This work finds, by PBE calculations with ABINIT, the biaxial strain in its plane for which the mean nearest-neighbour distance of VSe2 (single layer) equals 2.5264 Å to within 0.0010 Å. The accessible settings are limited to -1, 0, +1 and +2 %.

Starting from 0 %, the result is 2.5078 Å.

The value so far is too low. Since stretching a crystal usually moves its atoms apart, the next run uses +2 % and gives 2.5270 Å.

Since this matches the target of 2.5264 Å within the tolerance, no further runs are needed.